Among 14 crystals of three elements, one with a mean nearest-neighbour distance of 2.4911 Å, within 0.0300 Å, is sought. Calculations with MACE-MPA-0 in MACE 0.3.16 are run one candidate at a time.

For each candidate, the known mean atomic mass is shown in the table.

```
candidate  structure  mean atomic mass (u)
Ga3In2Sb5       Imm2                   105
TiAlN2          P3m1                    26
MgHfO3          C2/m                    50
TiNi2Au      Heusler                    91
MnFeCo2         Imm2                    57
LiBSe2           R3m                    44
Nb2RuN3        P-3m1                    55
CuAu3Sn4        C2/m                   141
Mg3Zn2O5        R-3m                    28
TiCuSb      P6_3/mmc                    78
YAuSb2        P4/nmm                   132
Zn2TeS          P3m1                    73
Co4Ni3Mo       P-4m2                    63
Ga2CoNi       P4/mmm                    64
```

Among crystals of three elements, a higher mean atomic mass mostly goes with a larger mean nearest-neighbour distance. This follows from earlier results and guides the search.

For MnFeCo2, the first candidate, the calculated mean nearest-neighbour distance is 2.4518 Å.

The result is below the target. The next choice is Ga2CoNi, with a higher mean atomic mass of 64 u. It gives 2.5071 Å.

This is the crystal we were looking for. No more candidates are needed.